**A crystal with a chosen ionisation energy among single layers**

This entry follows a search among 10 single layers for an ionisation energy of 6.14 eV, to within 0.20 eV. Each candidate was calculated in turn with HSE06 in VASP 6.6.1. Structures were relaxed with PBEsol first, and the properties were then calculated on those fixed structures with a different method.

The table lists the band gap of the candidates, as obtained in earlier calculations.

```json
[
  {"candidate": "WMo2S6", "band gap (eV)": 2.230},
  {"candidate": "Sn2TeSe", "band gap (eV)": 0.881},
  {"candidate": "ScBiTe2Se", "band gap (eV)": 1.306},
  {"candidate": "MgCl2", "band gap (eV)": 7.516},
  {"candidate": "BiSbCl6", "band gap (eV)": 3.701},
  {"candidate": "MgI2", "band gap (eV)": 4.622},
  {"candidate": "MgMnH4O4", "band gap (eV)": 1.899},
  {"candidate": "Hf2Pt2Se3S5", "band gap (eV)": 1.677},
  {"candidate": "MgBr2", "band gap (eV)": 6.113},
  {"candidate": "CuBr", "band gap (eV)": 3.249}
]
```

Within single layers, the band gap and the ionisation energy have mostly risen together in earlier results: a larger band gap, a higher ionisation energy. That helps decide where to look.

A first calculation for MgMnH4O4 yields an ionisation energy of 3.18 eV. Too low, so we looked for a larger band gap. The choice is MgBr2, whose band gap is 6.113 eV, and the result is 8.18 eV. A straight line through the last two results puts the target at a band gap of about 4.394 eV. Of the crystals left, MgI2 comes nearest (4.622 eV), and it gives 7.04 eV. The last two results, joined by a straight line, suggest a band gap of about 3.445 eV. The nearest candidate still available is CuBr at 3.249 eV. It gives 6.37 eV. A straight-line estimate through the last two results lands at a band gap of about 2.778 eV. Since WMo2S6, at 2.230 eV, is closest among the rest, it was run next and gave 6.23 eV. So this is the crystal we were after, and no further candidates need checking.